## Search over biaxial strain in the (001) plane for a specified volume per atom of CdSe (zinc blende)

For CdSe (zinc blende), the biaxial strain in the (001) plane is sought at which the volume per atom equals 28.161 Å³ to within 0.020 Å³. The volume per atom is calculated with PBEsol using VASP 6.6.1. The accessible settings are limited to -1, -0.5, 0, +0.5 and +1 %, and the answer is therefore confined to these values.

A first calculation was made at 0 %. It gave 28.234 Å³. It is known that stretching a crystal usually gives it more volume. As the present value is too high, the search moved to -1 %, which gave 28.074 Å³. The last two results, joined by a straight line, indicate roughly -0.46 %. At -0.5 %, the closest setting, the result was 28.156 Å³. This result falls within the accepted tolerance around the target of 28.161 Å³. No further setting was tested.

For reference, all runs are collected in the following table in chronological order.

```
strain (%),volume per atom (Å³)
0,28.234
-1,28.074
-0.5,28.156
```